Finding a crystal with a wanted lattice parameter a among crystals of space group P-6m2 that contain carbon

Sought: a crystal among 9 crystals of space group P-6m2 that contain carbon with a lattice parameter a of 4.5370 Å, to within 0.0100 Å. Calculations use rev-vdW-DF2 in Quantum ESPRESSO, one candidate after another.

Each candidate comes with a known mean atomic mass:

```
candidate  mean atomic mass (u)
GeSn2C                     80.5
SiGe2C                     46.3
SiPbC2                     64.8
HfSiC2                     57.6
GePbC2                     76.0
ZrSiC2                     35.8
SiSnC2                     42.7
TiSiC2                     25.0
SnC                        65.4
```

Within crystals of space group P-6m2 that contain carbon, mean atomic mass and lattice parameter a mostly rise together in earlier results, with a higher mean atomic mass giving a larger lattice parameter a. This guides which candidate comes next.

First up is SnC, with a result of 3.6023 Å. Too low, so the search moves to a higher mean atomic mass. GeSn2C, at 80.5 u, gives 4.5418 Å. This crystal meets the target within the tolerance, which ends the search.